### Search over biaxial strain in the (001) plane for a target volume per atom of GeS2 (P4_2/nmc)

At which biaxial strain in the (001) plane does the volume per atom of GeS2 (P4_2/nmc) come to 19.937 Å³, within 0.050 Å³? I used LDA calculations in SIESTA 5.4.2 to find out. Calculations are possible at -4.5, -3, -1.5 and 0 % only, and at no other setting.

My first run was at 0 %, and the result is 20.893 Å³. The current value is too high. From physics, stretching a crystal usually gives it more volume. The next setting is therefore -1.5 %, and there the value is 20.605 Å³.

A straight line through the two latest runs points to about -5.0 %. The nearest available setting is -4.5 %, where I obtained 19.908 Å³. I accepted this value, since it lies within the tolerance, and made no further runs.

The table below lists all runs described above, in the order in which I made them.

| strain (%) | volume per atom (Å³) |
|---|---|
| 0 | 20.893 |
| -1.5 | 20.605 |
| -4.5 | 19.908 |